A series of PBEsol calculations with VASP 6.6.1 was used to identify the biaxial strain in the (110) plane at which the in-plane stress of BaCaNb2O6 (P4/mmm) comes to -3.1 GPa, within 0.5 GPa. Calculations are available only at the following settings: -1.5, -0.75, +0.75 and +1.5 %.

The first run, at -1.5 %, gives -4.7 GPa.
Because more stretching needs more tensile stress, a value that is too low indicates on which side the target lies. The next run was therefore made at -0.75 % and yielded -2.3 GPa.
The search ends without a setting that meets the tolerance. The target of -3.1 GPa falls between the results obtained at -1.5 % and -0.75 %, which are adjacent among the available settings. The nearest value, -2.3 GPa, belongs to -0.75 %. A straight line between the two results would reach the target at about -1.00 %.